### Which of the crystals that contain aluminium reaches the wanted formation energy?

The goal is a formation energy of -0.209 eV/atom, within 0.040 eV/atom, among 14 crystals that contain aluminium. We calculate candidates one by one with PBEsol in Quantum ESPRESSO. Below, each candidate comes with its known mean atomic mass.

| candidate | mean atomic mass (u) |
|---|---|
| Al7CoCu4 (Cmm2) | 41.83 |
| Al6Co2Cu3Rh (Cmmm) | 47.78 |
| AlGa2As3 (P6_3mc) | 65.20 |
| MgAl2GeN4 (I-4) | 25.87 |
| AlIn5Pd3 (P3m1) | 102.26 |
| Al5As4N (R3m) | 44.86 |
| GaAlAs2 (Pmn2_1) | 61.64 |
| AlGa3As2P2 (P-4m2) | 55.99 |
| AlFeMo (I4mm) | 59.59 |
| ScZn2Al3O8 (R-3m) | 27.48 |
| YAl2GaN4 (Cm) | 33.58 |
| AlGa2InAsP3 (Ima2) | 56.14 |
| Al3CuAg (P3m1) | 50.47 |
| Al2In3Sb3As2 (R3m) | 91.35 |

For crystals that contain aluminium, earlier results link a higher mean atomic mass to a higher formation energy in most cases, and we pick candidates accordingly.

We start with AlGa2InAsP3, which gives -0.355 eV/atom. The value falls short, and AlFeMo (mean atomic mass 59.59 u, which is higher) comes next, giving -0.222 eV/atom. This is the crystal we look for, and no further candidates are needed.